Sc2GaInO6 (R3): finding the strain along [1-100] under uniaxial stress that gives a wanted volume per atom

At what strain along [1-100] under uniaxial stress does the volume per atom of Sc2GaInO6 (R3) reach 11.529 Å³, within 0.008 Å³? Calculations with PBEsol in VASP were used to find out. Bear in mind that we can only look at -1.5, 0, +1.5 and +3 %, since those are the settings for which runs can be done here.

The search begins at 0 %, which gives 11.428 Å³.
The value so far is too low. Since stretching a crystal usually gives it more volume, the next setting to try is +3 %, which gives 11.529 Å³.
That meets the target within the tolerance, which ends the search after two runs.